Let me now determine at which biaxial strain in the (010) plane the mean nearest-neighbour distance of MnFe2 (C2/m) equals 2.404 Å to within 0.002 Å. I calculate it with PBEsol, running VASP. Keep in mind that the only settings I am able to compute are -2.4, -1.6, -0.8 and 0 %.

At -2.4 % I obtain 2.383 Å.
The value so far is too low. Since stretching a crystal usually moves its atoms apart, I move to -1.6 %, which gives 2.403 Å.
This is close enough to the target of 2.404 Å, and the search ends after two runs.